**Finding the strain along [0001] under uniaxial stress that gives Co (hcp) a chosen Fermi velocity**

For Co (hcp), I searched for the strain along [0001] under uniaxial stress that gives a Fermi velocity of 3.808 ×10⁵ m/s within 0.005 ×10⁵ m/s, using calculations with PBEsol in VASP. My calculations are limited to the settings -1, 0, +1 and +2 %.

At 0 %, where I began, the value came out as 3.784 ×10⁵ m/s. The value was below the target, but with only one run I did not know in which direction to change the setting. I therefore tried −1 % next and got 3.805 ×10⁵ m/s. I reached the target at −1 % with a value of 3.805 ×10⁵ m/s, after two runs.